This search determines the biaxial strain in the (0001) plane that gives Cu3Au3Sn2 (P-6m2) a volume per atom of 17.152 Å³ within 0.020 Å³. Each run is an r2SCAN calculation in the unnamed code. No runs can be made at settings other than -1, 0, +1 and +2 %.

The initial run is at -1 %. It gives 16.850 Å³. The last result is too low. Given that stretching a crystal usually gives it more volume, the search moves to +1 %. This setting yields 17.139 Å³. The value falls inside the tolerance, which ends the search.